Among 10 crystals of four elements, one with a maximum zone-centre phonon frequency without LO shift of 645 cm⁻¹, within 20 cm⁻¹, is sought. Candidates are calculated one at a time with r2SCAN in the unnamed plane-wave code.

The following table gives, for each candidate, the bulk modulus obtained in earlier calculations.

\begin{tabular}{lrr}
\hline
candidate & structure & bulk modulus (GPa) \\
\hline
AlGaInP3 & Cm & 81.5 \\
MgCd5Se3S3 & P3m1 & 55.3 \\
Mg2ZnHg3O6 & C2/m & 110.8 \\
AlInAsP & Pmm2 & 72.5 \\
ScGaCu2O4 & P-3m1 & 158.6 \\
Ga8As4P3N & R3m & 83.5 \\
Sr2Ca2Bi2O & Imm2 & 39.0 \\
AlInCu2O4 & P-3m1 & 157.5 \\
LuYTa2O8 & C2 & 169.0 \\
ZrTi2TaN4 & P4mm & 287.9 \\
\hline
\end{tabular}

Since earlier results for crystals of four elements mostly pair a higher bulk modulus with a higher maximum zone-centre phonon frequency without LO shift, the search is steered accordingly.

For Sr2Ca2Bi2O, the first candidate, the maximum zone-centre phonon frequency without LO shift comes out as 331 cm⁻¹. Since the result is too low, LuYTa2O8 is taken next, with its higher bulk modulus of 169.0 GPa. It gives 822 cm⁻¹. Drawn through the last two results, a straight line meets the target at a bulk modulus of about 122.1 GPa. Nearest among those left is Mg2ZnHg3O6, at 110.8 GPa. It yields 674 cm⁻¹. A linear estimate from the last two results places the target near a bulk modulus of 99.4 GPa. The closest remaining candidate is Ga8As4P3N (83.5 GPa), which gives 433 cm⁻¹. The results so far, together with the rule that guided the search, place the bulk modulus of the wanted crystal between 83.5 GPa and 110.8 GPa, yet no untried candidate falls in that interval. The closest result, 674 cm⁻¹, belongs to Mg2ZnHg3O6, and the search ends here after four runs.